# Search over biaxial strain in the (001) plane for a target volume per atom in FeS (P4/nmm)

Task for FeS (P4/nmm): tune the biaxial strain in the (001) plane until the volume per atom hits 15.33 Å³, within 0.01 Å³. All runs use PBE+D3(BJ) in VASP 6.6.1. We can run the calculations only at -0.8, 0, +0.8 and +1.6 %.

Starting point 0 %. Result: 15.43 Å³. The current value is too high. Because stretching a crystal usually gives it more volume, the search continues with -0.8 % and gets 15.33 Å³. That lies close enough to 15.33 Å³, and the search ends after two runs.